## Tuning the minimum direct gap of PbS (rock salt) by biaxial strain in the (001) plane

At what biaxial strain in the (001) plane would the minimum direct gap of PbS (rock salt) reach 0.316 eV, within 0.006 eV? Calculations with PBE+SOC in Elk 10.4.9 were used to find out. All crystal structures had been relaxed beforehand using r2SCAN. Only a fixed set of settings was available for the simulations: 0, +1, +2 and +3 %.

A first calculation at 0 % yielded 0.221 eV. The first run had used the setting at one end of the range, and its value came out too low. That left only settings on one side, so the next run used +2 %, which gave 0.316 eV. This matched 0.316 eV closely enough, and the search was complete.